**Tuning the band gap of CrO3 (Ama2) by changing the biaxial strain in the (001) plane**

Using PBE+D3(BJ) in VASP 6.6.1, we will search for the biaxial strain in the (001) plane at which the band gap of CrO3 (Ama2) comes to 1.88 eV, allowing a deviation of 0.01 eV. You cannot pick any value you like here. Runs are possible at -3.6, -2.4, -1.2 and 0 %, and at no other settings.

The first calculation, at -1.2 %, gives 1.90 eV.

Too high so far. One run is not enough to tell the direction, so the next calculation is at -2.4 %, giving 1.87 eV. We are now within the tolerance, which ends the search after two runs.